The aim is to find, among 12 point defects in crystals that contain sulfur, one with a change in volume per atom of 1.119 %, to within 0.200 %. Candidates are calculated one after another with MACE-MPA-0+D3(BJ), using MACE.

The table below collects the distance to the site's neighbours for every candidate, as found in earlier calculations.

```
candidate,crystal structure,defect,mean distance to neighbours (Å)
LiGaS2,R3m,"Pb-doped, cell of 28 atoms",2.7588
WMoS4,R3m,"P-doped, cell of 24 atoms",2.4008
GaIn3S4,P3m1,"Pb-doped, cell of 32 atoms",2.6864
Sn2SeS3,P3m1,"Ge-doped, cell of 24 atoms",2.5293
ZrHf2SeS5,P3m1,12.5% V,2.4813
Mg3FeS8,R-3,6.25% N,1.7002
Mg3SeS2,P-3m1,"Te-doped, cell of 24 atoms",2.7585
WMoTe2S2,P3m1,"As-doped, cell of 24 atoms",2.5816
ZrTiSe2S2,P3m1,"Br-doped, cell of 24 atoms",2.6968
WMoSeS3,P3m1,8.33% P,2.4083
Zr2HfSeS5,P3m1,"As-doped, cell of 36 atoms",2.7313
Mg2Zn2SiGeS8,C2/m,"Ga-doped, cell of 56 atoms",2.4637
```

Among point defects in crystals that contain sulfur, a larger distance to the site's neighbours has mostly gone with a larger change in volume per atom in earlier results. The search uses this to pick candidates.

First calculated: Te-doped Mg3SeS2, giving 2.362 %. Too high, so a smaller distance to the site's neighbours is wanted next. As-doped WMoTe2S2, with 2.5816 Å, gives -1.511 %. A straight line through the last two results puts the target at a distance to the site's neighbours of about 2.7017 Å. Of the crystals left, Br-doped ZrTiSe2S2 comes nearest, at 2.6968 Å, and gives 1.708 %. From the last two results, a straight line meets the target at a distance to the site's neighbours of roughly 2.6757 Å. Among those left, Pb-doped GaIn3S4 is nearest with 2.6864 Å, and its result is 0.590 %. No crystal was found. Over four runs, the results narrowed the expected distance to the site's neighbours to the range from 2.6864 Å to 2.6968 Å, and the rule used for the search points to the same range. None of the remaining candidates has a distance to the site's neighbours there. Pb-doped GaIn3S4 came closest, with 0.590 %.